Target: a minimum direct gap of 3.489 eV, within 0.100 eV, among 10 crystals of space group P3m1. Candidates are calculated one at a time with LDA in GPAW.

The formation energy of each candidate is known from earlier calculations:

| candidate | formation energy (eV/atom) |
|---|---|
| Zn3Te2Se | -0.46 |
| Mg2TeSe | -1.02 |
| GaAl3N4 | -1.44 |
| Mg4TeSeS2 | -1.25 |
| GeSiC2 | 0.08 |
| ScInN2 | -1.06 |
| MgZnCd2Se4 | -0.73 |
| Al5BN6 | -1.49 |
| Cd3SeS2 | -0.63 |
| Al3SbP2 | -0.39 |

For crystals of space group P3m1, earlier results indicate that minimum direct gaps mostly fall as formation energies rise. Candidates are chosen accordingly. First candidate: Mg2TeSe. Its minimum direct gap is 1.711 eV. Below target. Al5BN6, whose formation energy is lower at -1.49 eV/atom, gives 4.413 eV. A straight line through the last two results puts the target at a formation energy of about -1.33 eV/atom. Nearest among those left: Mg4TeSeS2 (-1.25 eV/atom), giving 1.377 eV. From a straight line through the last two points, the target corresponds to a formation energy of about -1.42 eV/atom. GaAl3N4, at -1.44 eV/atom, comes nearest among those left and yields 3.510 eV. This crystal satisfies the search for 3.489 eV. Total: four runs.